Search among crystals that contain calcium for a given effective electron mass

Among 8 crystals that contain calcium, the search looks for an effective electron mass of 0.33 mₑ, within 0.02 mₑ. Each candidate is calculated in turn with RPBE in SIESTA. Structures were relaxed beforehand with PBEsol. For each candidate, the minimum direct gap from earlier calculations is as follows.

\begin{tabular}{lrr}
\hline
candidate & structure & minimum direct gap (eV) \\
\hline
BaCaTi2O6 & Imm2 & 2.328 \\
CaSnO3 & R-3 & 3.546 \\
SrCaSn2O6 & P4/mmm & 1.526 \\
Ba2CaWO6 & I4/m & 3.018 \\
BaCaSn2O6 & Imm2 & 1.799 \\
BaCaZr2O6 & Imm2 & 3.779 \\
Ca2HfSnO6 & Pmm2 & 3.355 \\
BaCaHf2O6 & Imm2 & 4.212 \\
\hline
\end{tabular}

The choice is guided by earlier results for crystals that contain calcium: where the minimum direct gap is larger, the effective electron mass is mostly larger as well.

BaCaHf2O6 is run first and yields 0.84 mₑ.

Too high. Next comes Ba2CaWO6, with a smaller minimum direct gap of 3.018 eV, giving 0.87 mₑ.

For Ba2CaWO6, the result moved away from the target. Minimum direct gap does not tell the whole story, so the search continues. Since the result is too high, I chose a crystal with a smaller minimum direct gap next, namely SrCaSn2O6 (1.526 eV), and it gives 0.20 mₑ.

A linear estimate gives a minimum direct gap of about 1.815 eV. The closest remaining candidate is BaCaSn2O6, at 1.799 eV, with 0.34 mₑ.

This is the crystal that was sought, and the search ends.